**Screening crystals of space group Pmm2 for a specified longitudinal speed of sound**

Calculations with SevenNet-0 in SevenNet were used to find, among 10 crystals of space group Pmm2, one whose longitudinal speed of sound is 6.379 km/s, within 0.100 km/s. One candidate was calculated at a time.

The mean atomic mass is already known for every candidate and is listed below:

\begin{tabular}{lr}
\hline
candidate & mean atomic mass (u) \\
\hline
Fe2Ni2AuPt3 & 126.41 \\
MnFe2Ni2Pt3 & 108.66 \\
In2AsP & 83.88 \\
HfTiMo2N4 & 59.29 \\
ZrHfMo2N4 & 64.71 \\
WMoSiN & 80.47 \\
BaZr2SnO6 & 53.45 \\
TaNb3Co12 & 72.93 \\
BaSrZrTiO6 & 46.00 \\
Ca2TiNbO6 & 31.69 \\
\hline
\end{tabular}

For crystals of space group Pmm2, a higher mean atomic mass has been found in earlier results to go mostly with a lower longitudinal speed of sound. The choice was guided by this. The first calculation was done for In2AsP and gave a longitudinal speed of sound of 3.976 km/s. Too low, so the search moved to a lower mean atomic mass, choosing Ca2TiNbO6 at 31.69 u. It gave 6.763 km/s. The last two results, joined by a straight line, reach the target at a mean atomic mass of about 38.88 u. The candidate nearest to this, BaSrZrTiO6 (46.00 u), gave 6.369 km/s. The tolerance is met, so this is the crystal that was being looked for.